## Adjustment of share of Si replaced by Ge to reach a set lattice parameter a for ZrTi3Si8 (Amm2)

Calculations with r2SCAN in the unnamed code were used to find at which share of Si replaced by Ge the lattice parameter a of ZrTi3Si8 (Amm2) came to 7.1804 Å, within 0.0010 Å. Calculations could be carried out only at 0, 4.17, 6.25 and 12.5 %.

A first calculation at 6.25 % yielded 7.1874 Å.

The value lay above the target. Since a single run gave no direction, a second was made at 12.5 %, giving 7.1999 Å.

A linear estimate from the last two runs gave about 2.7 %, and the calculation was therefore made at 4.17 %, the nearest setting, yielding 7.1806 Å.

With this value inside the tolerance, the search was complete after three runs.

All runs were recorded in the table below, in the order in which they were carried out.

| share replaced (%) | a (Å) |
|---|---|
| 6.25 | 7.1874 |
| 12.5 | 7.1999 |
| 4.17 | 7.1806 |